## Search over the share of Ta replaced by Hf for a desired Grüneisen parameter of TaC (rock salt)

The question here is at which share of Ta replaced by Hf the Grüneisen parameter of TaC (rock salt) reaches 1.76, within 0.02. We answer it with PBEsol calculations in VASP. We were able to run the calculations at 0, 25, 50, 75 and 100 %, and at no other settings.

Starting at 50 %, we obtain 1.80. This is too high, and a single run does not show which way to go. A second run at 0 % gives 1.92. A straight line through the last two runs reaches the target at about 67 %. The nearest available setting is 75 %, which gives 1.76. This lies within the tolerance, which completes the search.